There are 13 crystals that contain aluminium. We need one with a minimum direct gap of 3.6 eV within 0.2 eV. Each candidate is run separately with PW91 in FLEUR. The crystal structures were relaxed beforehand with PBEsol.

For every candidate, the mean atomic mass is known in advance. It is given below.

| candidate | structure | mean atomic mass (u) |
|---|---|---|
| LaAl2BiO6 | Fm-3m | 49.8 |
| Al3As2P | Imm2 | 43.6 |
| AlGa2InO6 | R3 | 37.7 |
| Al2InSb3 | Imm2 | 89.0 |
| AlF3 | ReO3 type | 21.0 |
| LaYAl2O6 | Fm-3m | 37.8 |
| Al2CdS4 | I-4 | 42.1 |
| AlInCu2O4 | P-3m1 | 41.6 |
| NbAlO4 | P2/c | 30.6 |
| AlGa2Sb3 | I-4m2 | 88.6 |
| LaLuAl2O6 | R32 | 46.4 |
| AlN | wurtzite | 20.5 |
| GaAlN2 | P-4m2 | 31.2 |

Earlier results on crystals that contain aluminium are used here. In that group, the minimum direct gap is mostly smaller where the mean atomic mass is higher.

The first run is on GaAlN2. It gives 2.9 eV.

Too low. We choose AlF3, with a lower mean atomic mass of 21.0 u. It gives 8.6 eV.

A linear estimate puts the target at about 29.9 u in mean atomic mass. The nearest candidate left is NbAlO4, with 30.6 u. Result: 3.5 eV.

This is the crystal in question, and the search is done.